PBEsol calculations in Quantum ESPRESSO are used to find the pressure that gives CaMg2Sb2 (P-3m1) a mean nearest-neighbour distance of 2.8324 Å. A result within 0.0050 Å counts as a match. The settings that can be computed are 0, 2, 4, 6 and 8 GPa.

Starting at 0 GPa gives a value of 2.9162 Å.

So far the result is too high. Since pressure usually brings the atoms closer together, the search moves to 4 GPa. The value there is 2.8485 Å.

Still short of the target, though the last step helped. The search goes on to 6 GPa. There the value is 2.8215 Å.

The results for 4 GPa and 6 GPa lie on either side of 2.8324 Å. These two settings are neighbours, so nothing lies between them. Neither is close enough. 6 GPa comes closest, with 2.8215 Å. Interpolating in a straight line gives about 5.2 GPa.